The aim is to find the pressure at which MnGaCo2 (Heusler) has a density of 9.197 g/cm³ (tolerance 0.020 g/cm³). Calculations were run with PBEsol in Quantum ESPRESSO. The available settings are limited to 0, 4, 8 and 12 GPa.

A first calculation at 0 GPa returns 9.033 g/cm³. It is known that pressure raises the density. As the value at this point was too low, 4 GPa was chosen next and returned 9.192 g/cm³. The value is accepted, being within the tolerance, and the search ends.